## How I found the biaxial strain in the (0001) plane for a chosen volume per atom in Al2PN (R3m)

At what biaxial strain in the (0001) plane does Al2PN (R3m) reach a volume per atom of 15.25 Å³, within 0.07 Å³? I worked it out with LDA calculations in SIESTA. Keep in mind that I can only compute at -3, -1.5, 0, +1.5 and +3 %.

My first run was at 0 %, which gives 14.71 Å³. The current value is too low. I went to +1.5 % because stretching a crystal usually gives it more volume, and that run returned 15.05 Å³. A straight line through the last two runs reaches the target at about +2.4 %. The nearest setting I can use is +3 %, which gives 15.40 Å³. The target of 15.25 Å³ lies between the results for +1.5 % and +3 %, which are neighbouring settings, but neither result is within the tolerance. The closer one is +3 %, with 15.40 Å³. A straight line between the two results reaches the target at about +2.4 %.